**AlGa3As2P2 (Cm): minimum direct gap controlled by pressure**

A series of PBEsol calculations with ABINIT 10.8.3 was used to identify the pressure at which the minimum direct gap of AlGa3As2P2 (Cm) comes to 1.392 eV, within 0.009 eV. Calculations are available only at the following settings: 0, 1, 2 and 3 GPa.

We began at 2 GPa, which yields 1.343 eV.
This lies below the target. A second run at 3 GPa, needed to determine the direction of change, yields 1.395 eV.
The result is within the tolerance, so no further runs were required.
Interpolated between the runs, exactly 1.392 eV would be attained at roughly 2.94 GPa.